Matching a target surface energy within films with (0001) faces

The search covers 11 films with (0001) faces. The goal is a surface energy of 0.335 J/m² within 0.080 J/m², calculated for each candidate in turn with MEAM in LAMMPS.

For each candidate we already know the mean nearest-neighbour distance from previous calculations, as the table shows.

```
candidate,crystal structure,film,mean nearest-neighbour distance (Å)
TiNi3(0001),P6_3/mmc,6.2 Å,2.496
Al3Ni2(0001),P-3m1,9.8 Å,2.436
Pb(0001),hcp,8.8 Å,3.434
Pd(0001),hcp,9.3 Å,2.741
Li(0001),R-3m,22.3 Å,3.063
Ni(0001),hcp,6.0 Å,2.471
Fe4CoNi2(0001),R-3m,17.2 Å,2.424
MnFe2(0001),CdI2 type,4.9 Å,2.399
Fe2Ni(0001),CdI2 type,7.2 Å,2.397
MnFe2Ni9(0001),P-3m1,12.1 Å,2.482
FeCo2(0001),CdI2 type,12.3 Å,2.497
```

Among films with (0001) faces, those with a larger mean nearest-neighbour distance mostly have a lower surface energy in earlier results, and this guides our choice. Pd(0001) comes first, with a surface energy of 1.385 J/m². Since the value exceeds the target, Li(0001) comes next, with a larger mean nearest-neighbour distance of 3.063 Å. It gives 0.369 J/m². That matches the target of 0.335 J/m², and the search ends after two runs.